Candidates for a given substitution energy among arsenic-doped crystals that contain selenium

The question addressed is which of 16 arsenic-doped crystals that contain selenium has a substitution energy of 0.790 eV, within 0.060 eV. The substitution energy is calculated one candidate at a time with PBE+D3(BJ) in VASP. For each candidate, the change in volume per atom has been determined in earlier calculations. These values are collected in the table below.

```
candidate    crystal structure                                                              defect  change in volume (%)
Mo4Te3Se5                 P3m1                                          As-doped, cell of 36 atoms                  -0.8
Bi3Se4                    R-3m                                          As-doped, cell of 28 atoms                  -2.0
ZrHfTi2Se8                P2/m                                          As-doped, cell of 24 atoms                  -1.4
InSe                       R3m                                          As-doped, cell of 28 atoms                  -0.5
W3MoTe2Se6                P3m1                                          As-doped, cell of 48 atoms                  -0.9
Nb2W2Se7S                   Pm                                          As-doped, cell of 24 atoms                  -0.7
W2Se3S                    P3m1                                          As-doped, cell of 24 atoms                   0.1
WSnSeS3                   P3m1  As-doped, −1% biaxial strain in the (0001) plane, cell of 24 atoms                  -1.8
TaNbSe2S2                 P3m1                                          As-doped, cell of 24 atoms                   0.0
Ta2W2Te3Se5               P3m1                                          As-doped, cell of 36 atoms                  -0.2
HfTeSe                    P3m1                                          As-doped, cell of 27 atoms                  -0.4
VSe2                 CdI2 type                                          As-doped, cell of 27 atoms                  -1.4
ZrTeSe                   P-3m1                                          As-doped, cell of 24 atoms                  -0.6
Pt2TeSe2S                   Pm                                          As-doped, cell of 24 atoms                  -0.2
Sb2TeSe2                  R-3m                                          As-doped, cell of 35 atoms                  -1.7
Ga3InSe3S                 P3m1                                          As-doped, cell of 32 atoms                  -1.3
```

The selection is guided by a trend seen in earlier results for arsenic-doped crystals that contain selenium: where the change in volume per atom is larger, the substitution energy is mostly higher as well.

A first calculation was made for As-doped InSe, giving 1.489 eV. Since the result was too high, As-doped VSe2 was chosen next for its smaller change in volume per atom of -1.4 %. A value of 0.966 eV was obtained. A straight line through the last two results puts the target at a change in volume per atom of about -1.7 %. Of the remaining candidates, As-doped Sb2TeSe2 comes nearest (-1.7 %), and it gave 0.759 eV. This crystal is therefore taken to be the one sought, and the search is concluded after three runs.